Calculations with vdW-DF-C09 (SIESTA 5.4.2) were run on one candidate after the other to find which of 11 crystals that contain aluminium has a band gap of 1.982 eV, with a tolerance of 0.080 eV. Before these calculations, the structures had been relaxed with PBEsol. Each candidate's mean atomic mass, known before the search, is shown below.

```
candidate  structure  mean atomic mass (u)
AlNi       CsCl type                 42.84
Ti3AlRu2      P4/mmm                 62.12
AlIn2Sb3       P-3m1                103.65
AlCuO2      P6_3/mmc                 30.63
AlHO2            R3m                 15.00
La2AlNiO6     P4/mmm                 45.95
Al5GaAs6        Pmm2                 54.51
Al4AsP3           Pm                 34.47
Ta6AlPt        P-4m2                163.47
AlInCu2O4       C2/m                 41.61
AlGa2As3        Imm2                 65.20
```

In earlier results for crystals that contain aluminium, a higher mean atomic mass usually came with a smaller band gap. Candidates were selected with this in mind.

Calculation starts with Al5GaAs6, which gives 1.471 eV.

Since the value is below the target, the next choice is AlInCu2O4, whose mean atomic mass is lower at 41.61 u. The result is 0.956 eV.

This step, to AlInCu2O4, took the result away from the target despite the rule of thumb, and the mean atomic mass is therefore not all that matters. Since the value falls short, a candidate with a lower mean atomic mass comes next. That is AlHO2 (15.00 u), which gives 5.901 eV.

From a straight line through the two most recent results, the target corresponds to a mean atomic mass of roughly 36.09 u. The nearest remaining candidate, Al4AsP3 (34.47 u), gives 1.357 eV.

A straight line through the last two results puts the target at a mean atomic mass of about 31.79 u. Of the remaining candidates, AlCuO2 comes nearest (30.63 u) and gives 2.026 eV.

This crystal is therefore the one sought, and the search ends here.